The question for SrF2 (fluorite) is at which thickness of a film with (110) faces its ionisation energy reaches 8.34 eV, within 0.03 eV. We are answering it with HSE06@PBE calculations in GPAW. All geometries come from an earlier relaxation with r2SCAN. For now, the set of settings we can run is limited to 4.1, 8.2, 12.2 and 16.3 Å.

Starting from 12.2 Å, we get 8.26 eV. Since the value is too low and one run can't show the direction, we checked 8.2 Å as well, which gives 8.33 eV. We are now within the tolerance of the target, so no further runs are needed. In total the search took two runs.